Among 11 films with (11-20) faces, we look for one whose work function is 5.156 eV, to within 0.070 eV. Each candidate is calculated in turn with PBEsol, using GPAW 26.7.0.

We begin from the mean nearest-neighbour distance of the candidates, available from earlier calculations and listed below.

```json
[
  {"candidate": "NbS(11-20)", "crystal structure": "WC type", "film": "6.5 Å", "mean nearest-neighbour distance (Å)": 2.4429},
  {"candidate": "TiCu(11-20)", "crystal structure": "WC type", "film": "6.6 Å", "mean nearest-neighbour distance (Å)": 2.5352},
  {"candidate": "Co2NiSi6(11-20)", "crystal structure": "P-3m1", "film": "5.6 Å", "mean nearest-neighbour distance (Å)": 2.2881},
  {"candidate": "Si2C(11-20)", "crystal structure": "P3m1", "film": "4.8 Å", "mean nearest-neighbour distance (Å)": 1.9298},
  {"candidate": "BaZrPI(11-20)", "crystal structure": "R3m", "film": "8.1 Å", "mean nearest-neighbour distance (Å)": 2.7579},
  {"candidate": "Si3C(11-20)", "crystal structure": "R3m", "film": "5.0 Å", "mean nearest-neighbour distance (Å)": 1.9820},
  {"candidate": "IrMo(11-20)", "crystal structure": "WC type", "film": "8.3 Å", "mean nearest-neighbour distance (Å)": 2.6019},
  {"candidate": "BaSrAlGa3(11-20)", "crystal structure": "P3m1", "film": "8.8 Å", "mean nearest-neighbour distance (Å)": 2.8103},
  {"candidate": "SnGeSiC(11-20)", "crystal structure": "P3m1", "film": "5.6 Å", "mean nearest-neighbour distance (Å)": 2.0492},
  {"candidate": "CaMgSi4(11-20)", "crystal structure": "–", "film": "8 Å, Mg at the surface", "mean nearest-neighbour distance (Å)": 2.6187},
  {"candidate": "VAl(11-20)", "crystal structure": "WC type", "film": "6.8 Å", "mean nearest-neighbour distance (Å)": 2.5300}
]
```

Earlier results for films with (11-20) faces show that those with a larger mean nearest-neighbour distance mostly have a smaller work function. This guides the choice of the next candidate.

Starting with IrMo(11-20), we find a work function of 4.575 eV.

This is too low, so the next candidate should have a smaller mean nearest-neighbour distance: Co2NiSi6(11-20), with a mean nearest-neighbour distance of 2.2881 Å. It gives 4.902 eV.

A linear estimate from the last two results places the target near a mean nearest-neighbour distance of 2.0444 Å. The closest candidate left is SnGeSiC(11-20), with 2.0492 Å. It yields 4.967 eV.

Too low. Following the rule of thumb, we choose Si3C(11-20), whose mean nearest-neighbour distance of 1.9820 Å is smaller, and find 5.089 eV.

Its result lies within the tolerance of the target, so this is the crystal sought, found after four runs.